We want the strain along [010] under uniaxial stress that brings the uniaxial stress of Nb2C (Pnma) to -6.55 GPa, with a tolerance of 0.60 GPa. To find it, we run calculations with PBEsol in GPAW at several settings. The available settings are limited to -1.6, -0.8, +0.8 and +1.6 %.

At +0.8 %, the first calculation gives 2.83 GPa.

The value so far is too high. Since more stretching needs more tensile stress, the next setting should be -0.8 %. It gives -3.11 GPa.

The last two runs define a straight line that meets the target at around -1.73 %. At -1.6 %, the closest setting, we get -6.46 GPa.

So -1.6 % is our answer, with -6.46 GPa. We reached it in three runs.